Screening mean nearest-neighbour distances of crystals of space group Cm

This entry looks for a mean nearest-neighbour distance of 2.4070 Å, to within 0.0300 Å, among 13 crystals of space group Cm, calculating one candidate at a time with PET-OMAD-S in UPET.

The mean atomic mass of each candidate is already known and is listed below.

```
candidate    mean atomic mass (u)
SiGe9Sn2                       77
GaIn4Sb2P3                     87
Ga2In3As5                      86
Al2In3As4P                     73
Mg2CdGe3O6                     40
WMo2TeO12                      43
Ga4InSb2As3                    86
AlInP2                         51
LaY5O9                         48
HfTi5C3N3                      41
Mg3Cd5Te8                     103
TaVSi2Ge2                      72
Zn2Cd2SeS3                     66
```

Previous data on crystals of space group Cm link a higher mean atomic mass to a larger mean nearest-neighbour distance in most cases, and that steers which candidate comes next.

For Ga2In3As5, the first candidate, the calculated mean nearest-neighbour distance is 2.5268 Å.

The result lies above the target, so the search moves to a lower mean atomic mass. SiGe9Sn2, at 77 u, gives 2.4675 Å.

The two most recent results, joined by a straight line, point to a mean atomic mass of roughly 68 u. Zn2Cd2SeS3, with 66 u, is the nearest remaining candidate, and its calculation gave 2.4019 Å.

That matches the target within tolerance, and the search ends with this crystal.